Target: longitudinal speed of sound of 5.173 km/s, tolerance 0.100 km/s. Candidates: 13 crystals of space group Cm. Method: MACE-MPA-0. Program: MACE 0.3.16. Calculations are made one candidate at a time.

For each candidate, the volume per atom from earlier calculations is as follows.

```
candidate    volume per atom (Å³)
ScNb2AlO8                  13.297
LaLuTaAsO8                 12.794
Al2Ga6As7P                 23.222
Li3AlGa2O6                 10.987
ZrHfNb2O8                  13.885
Co2NiRuSi8                 13.608
Si3Ge2Sn3C4                16.732
Al6PN5                     12.104
Mg2Zn5CdO8                 12.850
AlGaIn2AsP3                24.260
Zr4Si5Ge3                  17.185
GeSn3C2                    20.011
Cs2Na2Sb2O5                25.702
```

Earlier results for crystals of space group Cm show that those with a larger volume per atom mostly have a lower longitudinal speed of sound. This guides the choice of candidates.

Run 1, ScNb2AlO8: 7.564 km/s.

Since the value exceeds the target, the search moves to a larger volume per atom. Al2Ga6As7P, at 23.222 Å³, gives 5.095 km/s.

This crystal meets the criterion, which concludes the search.